Which of 9 crystals that contain tantalum has an effective electron mass of 0.68 mₑ within 0.02 mₑ? To answer this, the effective electron mass was calculated candidate by candidate using PBE in CP2K 2026.2. All crystal structures were relaxed beforehand with LDA.

For each candidate, the minimum direct gap is available from earlier calculations and is given in the following table.

```
candidate,minimum direct gap (eV)
TaSbO5 (Pm),2.127
Na2TaNbO6 (R3),2.848
ScTaGe2O6 (Fm-3m),1.787
Li2TaNbO6 (C2),3.848
TaNO (P2_1/c),2.216
TaSn2BiO6 (I4/m),1.733
TaNbCu2O6 (R32),0.600
TaNbO5 (Pmc2_1),2.711
Li2TaNbO6 (R-3),3.179
```

For crystals that contain tantalum, earlier results indicate that the effective electron mass tends to be larger when the minimum direct gap is larger. This was used to select the next candidate.

The calculation for TaSbO5, taken first, yields 0.49 mₑ. To raise the result, a candidate with a larger minimum direct gap was selected: TaNbO5, with 2.711 eV. It gives 0.69 mₑ. The result matches the target of 0.68 mₑ within the tolerance, so this is the crystal sought.